**Screening crystals of space group C2/c by effective electron mass**

We search 11 crystals of space group C2/c for an effective electron mass of 0.36 mₑ, within 0.02 mₑ. Candidates are calculated one by one with LDA in VASP. The band gap of every candidate is known from earlier calculations. The table lists them.

| candidate | band gap (eV) |
|---|---|
| CaMgSi2O6 | 5.25 |
| Li2TaNbO6 | 3.64 |
| PtAs2 | 0.34 |
| PdAs2 | 0.34 |
| K2Pb2Se5 | 0.79 |
| K2Sn2Se5 | 0.81 |
| SbPO5 | 3.01 |
| BaSe2 | 0.40 |
| K2Ge2Se5 | 1.16 |
| BaS2 | 1.41 |
| CaCdSi2O6 | 3.60 |

For crystals of space group C2/c, earlier results show that a larger band gap mostly goes with a larger effective electron mass. This guides the choice. PtAs2 is tried first. Its effective electron mass is 0.11 mₑ. This lies below the target. We move to a larger band gap and pick BaS2 (1.41 eV). It gives 0.37 mₑ. That matches the target of 0.36 mₑ. The search ends here.